This search goes through 14 crystals of space group P4/mbm for a density of 8.601 g/cm³, within 0.300 g/cm³. PBEsol calculations in the unnamed code treat one candidate at a time.

Each candidate's mean atomic mass, known beforehand, is given below.

```
candidate   mean atomic mass (u)
Sc2AlSi2                   34.61
Zr2NbSi2                   66.30
La2CdPd2                  120.61
Zr2WSi2                    84.49
TiTa2Si2                   93.19
Ti2VSi2                    40.57
Zr2TaGe2                  101.73
SrHfO3                     62.82
Ti2In5                     95.69
Mg2NiIr5B2                109.00
Sr2ZrHfO6                  54.09
Hf3Ge2                    136.15
SnSeS                      76.58
Hf3Si2                    118.33
```

Earlier results for crystals of space group P4/mbm suggest that a higher mean atomic mass usually comes with a higher density. The search uses this.

First: TiTa2Si2. Result: 10.209 g/cm³. The result exceeds the target, so a crystal with a lower mean atomic mass follows. SnSeS, with 76.58 u, gives 5.466 g/cm³. The last two results, joined by a straight line, reach the target at a mean atomic mass of about 87.56 u. Of those left, Zr2WSi2 (84.49 u) is closest. It gives 8.411 g/cm³. The result lies within the tolerance, so this is the crystal being sought.